My question here is which of 8 crystals that contain europium reaches a net spin moment per atom outside the frozen 4f shells of 1.030 μB, with a tolerance of 0.060 μB. I answered it by calculating candidates one after another with PBE+U in VASP 6.6.1.

The table below gives the volume per atom for each candidate, as obtained in earlier calculations.

```json
[
  {"candidate": "Eu2HoRh2Ge3 (Cmcm)", "volume per atom (Å³)": 22.41},
  {"candidate": "Eu4DyInTl2 (I4/mcm)", "volume per atom (Å³)": 34.71},
  {"candidate": "EuEr4Fe2B7 (Cmmm)", "volume per atom (Å³)": 15.46},
  {"candidate": "Nd3Eu2Bi3 (P6_3/mcm)", "volume per atom (Å³)": 33.67},
  {"candidate": "EuDy2Ge4 (Cmcm)", "volume per atom (Å³)": 23.39},
  {"candidate": "EuEr2Ga3Ru2 (Cmcm)", "volume per atom (Å³)": 21.09},
  {"candidate": "Eu2TmFe6Sn5 (Immm)", "volume per atom (Å³)": 20.25},
  {"candidate": "Pr2EuS4 (I-42d)", "volume per atom (Å³)": 23.62}
]
```

My choice is guided by earlier results for crystals that contain europium, in which those with a larger volume per atom mostly also show a larger net spin moment per atom outside the frozen 4f shells. The search starts with Nd3Eu2Bi3. Its net spin moment per atom outside the frozen 4f shells is 1.948 μB. Too high. The next choice is therefore Pr2EuS4, with a smaller volume per atom of 23.62 Å³. Its result is 1.000 μB. The search is over: this is the crystal that meets the target of 1.030 μB.